Which of 9 sheets that contain selenium has a band gap of 0.347 eV, within 0.040 eV? The band gap is calculated with rVV10 in the unnamed code, one candidate at a time. From earlier calculations, the candidates have the following values of mean nearest-neighbour distance:

| candidate | form | mean nearest-neighbour distance (Å) |
|---|---|---|
| Zr2Hf3SeS9 | single layer | 2.5789 |
| MoSe2 | 4 layers | 2.5688 |
| PbAs2Te2Se2 | 2 layers | 2.9131 |
| Sn4Se7S | 2 layers | 2.7354 |
| Sc2GeTe3Se | single layer | 2.8279 |
| WSe2 | 4 layers | 2.5734 |
| Zr2Te3Se | single layer | 2.8481 |
| SnPbTeSe2 | 2 layers | 2.8959 |
| Sn3TeSe8 | single layer | 2.7828 |

Earlier results for sheets that contain selenium show that those with a larger mean nearest-neighbour distance mostly have a smaller band gap. This guides the choice among the candidates.

1. The search starts with Sc2GeTe3Se, which gives 0.000 eV.
2. This is too low, so the next candidate has a smaller mean nearest-neighbour distance: Sn4Se7S, at 2.7354 Å. It gives 0.578 eV.
3. A linear estimate from the last two results points to a mean nearest-neighbour distance of about 2.7724 Å. The closest remaining candidate is Sn3TeSe8, at 2.7828 Å, which gives 0.368 eV.

With 0.368 eV, Sn3TeSe8 meets the target of 0.347 eV after three runs.